The thickness of a film with (100) faces is varied until the calculated mean nearest-neighbour distance of TaWMo (I4mm) comes within 0.004 Å of 2.629 Å. All runs use r2SCAN+rVV10 in the unnamed code. Results may be obtained at 4.8, 6.4, 7.9 and 9.5 Å, but not at intermediate or other settings.

At 4.8 Å, the first run yields 2.585 Å. The value from the first run was too low, and that run already used an extreme setting. So the search can only go one way. 6.4 Å comes next and gives 2.615 Å.

The previous step fell short of the target in the correct direction. A run further on, at 7.9 Å, yields 2.630 Å. As this is within the tolerance of the target value, no further runs were made. The search required three runs.